Biaxial strain in the (001) plane as a control on the density of Al4As2PN (Cm)

Our target is a density of 3.260 g/cm³ for Al4As2PN (Cm), within 0.009 g/cm³. We vary the biaxial strain in the (001) plane and calculate each setting with GFN1-xTB in tblite. Here the calculation accepts only a few settings, namely -3, -1.5, 0, +1.5 and +3 %.

At 0 %, our first run yields 3.304 g/cm³. The last value is too high, and stretching a crystal usually lowers its density. So we step to +1.5 %, where the calculation returns 3.259 g/cm³. That meets the target: at +1.5 % the value is 3.259 g/cm³. For exactly 3.260 g/cm³, interpolation between the runs suggests about +1.47 %.